Locating a crystal of a given maximum zone-centre phonon frequency without LO shift among crystals of space group Imm2

The target is a maximum zone-centre phonon frequency without LO shift of 321 cm⁻¹, within 10 cm⁻¹, among 11 crystals of space group Imm2. We evaluate the candidates singly with PET-OMAD-S+D3(BJ) in UPET. For every candidate, we know the mean atomic mass in advance, as the table shows.

\begin{tabular}{lr}
\hline
candidate & mean atomic mass (u) \\
\hline
In3SbAsP & 95.35 \\
YScInN3 & 48.45 \\
Al6GaAs6P & 50.87 \\
Al3In2As5 & 68.52 \\
ZnCdHgS3 & 79.09 \\
Al5As2P3 & 37.77 \\
Ga5As2P3 & 59.14 \\
GaB2Sb2As & 68.30 \\
Al3SbAsP & 51.43 \\
AlGa2As3 & 65.20 \\
GaIn2Sb2As & 102.97 \\
\hline
\end{tabular}

Earlier work on crystals of space group Imm2 shows the maximum zone-centre phonon frequency without LO shift mostly falling as the mean atomic mass rises, so candidates with a higher mean atomic mass are expected to have a lower maximum zone-centre phonon frequency without LO shift.

YScInN3 comes first and gives 551 cm⁻¹.

The result exceeds the target. We therefore pick ZnCdHgS3, whose mean atomic mass is higher at 79.09 u, and obtain 308 cm⁻¹.

The result falls short of the target. We therefore pick Al3In2As5, whose mean atomic mass is lower at 68.52 u, and obtain 361 cm⁻¹.

The search rule, applied to the results so far, puts the mean atomic mass of the wanted crystal between 68.52 u and 79.09 u. No remaining candidate has a mean atomic mass in that window, so the screening stops here. The nearest value comes from ZnCdHgS3, with 308 cm⁻¹.